Here we search 11 crystals that contain chromium for a shear modulus of 105 GPa. The tolerance is 5 GPa. We calculate one candidate after the other with PET-OMat-S in UPET 0.3.1. First, the mean nearest-neighbour distance of every candidate. Earlier calculations give these values:

| candidate | mean nearest-neighbour distance (Å) |
|---|---|
| K2MgCrF6 (I4/mmm) | 2.1901 |
| CrRh10W (Cm) | 2.6598 |
| TaCrAl10 (P312) | 2.7374 |
| Cr2CoRh (Heusler) | 2.5507 |
| CrMoN2 (Pmm2) | 2.0939 |
| Cr3P (I-42m) | 2.2917 |
| CrInCoCu (P4mm) | 2.5679 |
| Ta2CrCN2 (P-6m2) | 2.1648 |
| Cr4GaSiC2 (P-6m2) | 2.1193 |
| TaNbCr2N2 (P4mm) | 2.0880 |
| MnCrTe2 (P4/mmm) | 2.8616 |

We can lean on earlier results for crystals that contain chromium. In those, crystals with a larger mean nearest-neighbour distance mostly had a lower shear modulus. The choice follows this trend.

Our first calculation is for CrMoN2. It gives 148 GPa.

The result is too high. We move to a larger mean nearest-neighbour distance and take K2MgCrF6 (2.1901 Å). It gives 32 GPa.

Draw a straight line through the last two results. It reaches the target near a mean nearest-neighbour distance of 2.1296 Å. The closest remaining candidate is Cr4GaSiC2 (2.1193 Å), and it gives 107 GPa.

That is close enough to 105 GPa. This crystal is the one we wanted.